We look for the share of Ge replaced by Ti at which the mean nearest-neighbour distance of GeO2 (P3_121) equals 1.822 Å, allowing a tolerance of 0.003 Å. The answer comes from calculations with PBE in VASP. For this question, results exist at 0, 33.3, 66.7 and 100 % only.

We begin at 66.7 %, where the calculation gives 1.784 Å. The value is below the target. One run alone does not show the direction, so we try 33.3 % next and obtain 1.767 Å.

The last step went the wrong way, so the next run is on the other side, at 100 %. It gives 1.822 Å. The value is within the tolerance, which completes the search after three runs.